This problem asks for the thickness of a film with (11-20) faces that brings the band gap of ZnTe (P6_422) to 0.508 eV, within 0.030 eV. Each run is a PBEsol calculation in GPAW. The geometries used here come from a relaxation carried out beforehand with HSE06. Runs are possible at 5, 7.1, 9.2 and 11.4 Å, and at no intermediate or other setting.

Starting at 5 Å, the calculation gives 1.084 eV. The first run, at the extreme setting, gave a value that was too high, which leaves only one direction open. The run at 9.2 Å comes next and yields 0.599 eV. Since the last step went the right way but fell short, the next run is at 11.4 Å. It yields 0.507 eV. This is within the tolerance, and the search ends here.